**Tuning the maximum zone-centre phonon frequency without LO shift of MoS2 (P6_3/mmc) by biaxial strain in the (0001) plane**

Target: maximum zone-centre phonon frequency without LO shift of MoS2 (P6_3/mmc) equal to 474.53 cm⁻¹, tolerance 0.60 cm⁻¹. Variable: biaxial strain in the (0001) plane. Method: PBE+D3(BJ). Program: VASP. Runs are available only at the following settings: -2.4, -1.6, -0.8 and 0 %.

The first run is made at 0 % and gives 469.46 cm⁻¹. The initial run, at the outermost available setting, gave a value that is too low. One side of the range is left. −1.6 % is tried next and yields 475.77 cm⁻¹. Since the results at −1.6 % and 0 % bracket the target, −0.8 % is chosen next. Result: 472.74 cm⁻¹. Since the target of 474.53 cm⁻¹ lies between the results for the adjacent settings −1.6 % and −0.8 %, and neither is within the tolerance, the search stops here. Best result: −1.6 %, with 475.77 cm⁻¹. The straight line joining both results crosses the target at roughly −1.27 %.